The question was at which share of B replaced by Al the maximum zone-centre vibration frequency of B2AsP (P-4m2) reaches 787.8 cm⁻¹, to within 20.0 cm⁻¹. I've tried to answer it with HSE06 calculations in the unnamed code. Bear in mind that the only settings available for runs are 0, 25, 75 and 100 %.

Starting at 75 %, I obtained 632.0 cm⁻¹.

Since the result is below the target and one run says nothing about the direction, I ran a second calculation at 0 %, which came to 784.9 cm⁻¹. That falls within the tolerance, so no further runs were needed.